To identify which of 16 crystals of 5 elements had a formation energy of -1.43 eV/atom within 0.10 eV/atom, the candidates were calculated individually with PBE in VASP.

For each candidate, the mean nearest-neighbour distance obtained in earlier calculations is listed in the table that follows.

| candidate | structure | mean nearest-neighbour distance (Å) |
|---|---|---|
| ZnCd3HgTe4Se | C222 | 2.73 |
| BaCaTi4Pb2O12 | Amm2 | 1.99 |
| ZrHfTiCN2 | Amm2 | 2.22 |
| CsRbPdBiAs | Amm2 | 3.00 |
| ZnCdGeSnO6 | R3 | 1.98 |
| Al8In2Sb2As3P5 | Cm | 2.45 |
| ScAlGaInN4 | P1 | 1.98 |
| ZnAl2In2CdO8 | Imm2 | 2.00 |
| CaLi2MgP2O8 | P-3 | 1.72 |
| Li4Cd2SiGeO8 | C2 | 1.84 |
| LuScSiGeO7 | P1 | 1.78 |
| K4Na4SiGe3As8 | C2 | 2.77 |
| Ta4NbWCN5 | Pm | 2.08 |
| Al3GaIn2P3N3 | Cm | 2.09 |
| AlGa4In2AuSb8 | Cm | 2.71 |
| Li2Pd4BiAsO8 | P4mm | 2.00 |

Earlier work on crystals of 5 elements had shown a general tendency for a larger mean nearest-neighbour distance to accompany a higher formation energy, and the search followed this tendency.

The search began with K4Na4SiGe3As8, which gave a formation energy of -0.34 eV/atom.

The value lay above the target, so the search moved to a smaller mean nearest-neighbour distance. For ZrHfTiCN2, with 2.22 Å, the calculation gave -1.48 eV/atom.

The value agreed with the target of -1.43 eV/atom, so this crystal was taken as the one sought.